Search over biaxial strain in the (0001) plane for the density of ScSb3Te2Se4 (R3m)

At which biaxial strain in the (0001) plane does ScSb3Te2Se4 (R3m) have a density of 6.13 g/cm³, within 0.01 g/cm³? To be answered by LDA calculations in CP2K. Runs are available only at -1, -0.5, 0, +0.5 and +1 %.

At 0 %: 6.09 g/cm³.

The result is too low, and stretching a crystal usually lowers its density. That points to −0.5 %, which was run next and gives 6.12 g/cm³.

This is within the tolerance around the target of 6.13 g/cm³, so the search ends here after two runs.